At which biaxial strain in the (10-10) plane does the in-plane stress of CdSe (wurtzite) come to -0.6 GPa, within 0.1 GPa? This is determined below with PBEsol in the unnamed plane-wave code. The settings considered here are restricted to -2, -1, +1 and +2 %.

The search is begun at -2 %, where -1.4 GPa is found. It is known that more stretching needs more tensile stress. With the current value too low, the calculation was therefore repeated at +1 %, which yielded 0.7 GPa. A linear estimate from the last two runs places the target near -0.9 %. The closest setting available is -1 %, and it yields -0.7 GPa. The target is thus reached within the tolerance, and the search was completed after three runs.

A complete list of the runs, arranged chronologically, is given in the following table.

```
strain (%)	in-plane stress (GPa)
-2	-1.4
1	0.7
-1	-0.7
```